This brief looks among 11 crystals that contain scandium for one with an effective electron mass of 1.0 mₑ, with a tolerance of 0.1 mₑ. Runs use rSCAN in VASP, one candidate at a time. I used structures that had already been relaxed with r2SCAN.

Known minimum direct gaps from earlier calculations, one per candidate:

| candidate | structure | minimum direct gap (eV) |
|---|---|---|
| LaScO3 | C2/m | 3.560 |
| Sc4HfSi2GeO14 | Cm | 4.990 |
| ScGa2InO6 | R3 | 3.634 |
| ScGe2SbTe5 | Cm | 0.461 |
| YScBN3 | Imm2 | 1.149 |
| ScIn5N6 | R3 | 0.920 |
| YScAlInN4 | Cm | 2.169 |
| ScAl2InO6 | R3 | 4.174 |
| Sc3In2N5 | Immm | 1.473 |
| Sc5InN6 | C2/m | 0.904 |
| La2ScInO6 | R3 | 4.954 |

Among crystals that contain scandium, a larger minimum direct gap has mostly gone with a larger effective electron mass in earlier results. This guides which candidate I try next.

The search begins with ScGe2SbTe5, with an effective electron mass of 0.1 mₑ. Too low. I pick YScAlInN4, with a larger minimum direct gap of 2.169 eV, and get 0.5 mₑ. Drawing a straight line through the last two points, I expect the target at a minimum direct gap of roughly 4.304 eV. I pick ScAl2InO6 (4.174 eV) and get 0.4 mₑ. ScAl2InO6 moved the result further from the target, so the minimum direct gap alone is not a reliable guide. Since the value falls short, I move to a larger minimum direct gap and choose Sc4HfSi2GeO14 (4.990 eV). The result is 2.4 mₑ. A linear estimate places the target at about 4.419 eV in minimum direct gap. Among the remaining crystals, La2ScInO6 (4.954 eV) is nearest. Its result is 0.9 mₑ. This crystal fits the requirement. Search complete.